This entry searches 17 crystals that contain strontium for a Young's modulus of 186.48 GPa. A deviation of 9.00 GPa is accepted. Each candidate is calculated in turn with PBEsol in Quantum ESPRESSO.

Each candidate has a formation energy from earlier calculations. These values are collected in the table.

| candidate | structure | formation energy (eV/atom) |
|---|---|---|
| SrHCl | P6_3/mmc | −1.5798 |
| SrCaBrN | P2/m | −1.4847 |
| Sr3Ga | Fm-3m | −0.0094 |
| Sr2TiPbO6 | Fm-3m | −2.4749 |
| Sr3Te2Se | P-6m2 | −1.7682 |
| SrCd2Si2 | I4/mmm | −0.2468 |
| SrCa2Se3 | P-3m1 | −2.0497 |
| SrHfO3 | cubic perovskite | −3.4384 |
| Sr3PbO | Pm-3m | −1.5310 |
| CsSr2AsI2 | P-6m2 | −1.4770 |
| KSr2AsCl2 | P-6m2 | −1.7084 |
| SrSi2 | I4_1/amd | −0.4339 |
| SrO | rock salt | −2.8303 |
| Sr2AuP | Heusler | −0.8939 |
| Sr4SeS3 | Pm-3m | −2.1661 |
| BaSrNbAlO6 | F-43m | −3.0813 |
| Sr4Se3S | Pm-3m | −2.0998 |

The choice of candidate follows a rule for crystals that contain strontium. In earlier results, a higher formation energy mostly came with a lower Young's modulus.

The calculation for SrHCl comes first. Its Young's modulus is 64.20 GPa.

The target is higher. Hence BaSrNbAlO6 is tried, whose formation energy is lower at −3.0813 eV/atom. Its value is 270.01 GPa.

If the last two results are joined by a straight line, the target corresponds to a formation energy of roughly −2.4719 eV/atom. Among those not yet calculated, Sr2TiPbO6 (−2.4749 eV/atom) is nearest, and the result is 189.67 GPa.

This crystal meets the target of 186.48 GPa. The search ends here.